We want the band gap of ZnTe (zinc blende) to come to 2.023 eV, within 0.008 eV, by changing the shear strain between [110] and [001]. Calculations with RS-DDH in VASP show when it does. All structures had first been relaxed with a separate method, r2SCAN. Keep in mind that runs can be done at 0, +1.5, +3 and +4.5 % and nowhere in between.

We start at 0 % and get 2.131 eV.

The first result, taken at an end of the range, was too high. That leaves settings on one side only, so we go on with +3 %, which yields 2.024 eV.

This is within the tolerance, so the search stops here.